Search for the strain along [010] under uniaxial stress at which HfSi2O6 (C222) reaches a given uniaxial stress

Goal: a uniaxial stress of -0.63 GPa for HfSi2O6 (C222), within 0.10 GPa, by varying the strain along [010] under uniaxial stress. All runs use MACE-MPA-0+D3(BJ) in MACE. Calculations can be run at -2, -1, +1 and +2 % and at no other settings.

A first run at +1 % yields 0.70 GPa. So far the value is too high. Given that more stretching needs more tensile stress, -1 % is run next and produces -0.67 GPa. That is close enough to -0.63 GPa, and no further runs are made. An exact value of -0.63 GPa would lie at about -0.94 %, by interpolation.